# A screen of crystals that contain lutetium for a chosen band gap

Which of 8 crystals that contain lutetium has a band gap of 3.1 eV, within 0.1 eV? The band gap is calculated for one candidate at a time with PBE in Quantum ESPRESSO.

As a starting point, the table below gives the formation energy of each candidate, taken from earlier calculations.

```
candidate  structure  formation energy (eV/atom)
LuN         P6_3/mmc                      −1.805
LuNbN2F2       P-4m2                      −2.224
LuSi2         P6/mmm                      −0.411
LuIn3O6           R3                      −2.031
La2LuYO6      P2_1/c                      −3.499
Lu2YAl3O9       Cmmm                      −3.127
LuInO3        I4/mcm                      −2.139
LuTiAl2O6     P4/mmm                      −2.665
```

Among crystals that contain lutetium, a higher formation energy has mostly gone together with a smaller band gap in earlier results, and the choice of candidates is guided by this.

The search begins with LuNbN2F2. Its band gap is 1.9 eV.

Because this is too low, the search moves to Lu2YAl3O9, a crystal with a lower formation energy of −3.127 eV/atom. Its result is 3.1 eV.

This crystal matches the target of 3.1 eV within the tolerance and is the one that was looked for.